### Dependence of the mean nearest-neighbour distance of CaMnBi2 (P4/nmm) on shear strain between [110] and [001]

Calculations with MACE-MPA-0 in MACE 0.3.16 are used to find the shear strain between [110] and [001] at which CaMnBi2 (P4/nmm) has a mean nearest-neighbour distance of 3.051 Å, within 0.001 Å. Calculations can be carried out at 0, +1.5, +3 and +4.5 % and at no other settings.

A value of 3.081 Å results from the initial run at 0 %. The first run was made at one end of the available settings, and its value was too high. Only settings on one side remain, so +1.5 % was run next. It gave 3.070 Å. A straight-line estimate through the last two points gives about +4.1 %. The nearest available setting is +4.5 %, and it yields 3.051 Å. The target of 3.051 Å is thereby met within the tolerance. No further runs are needed.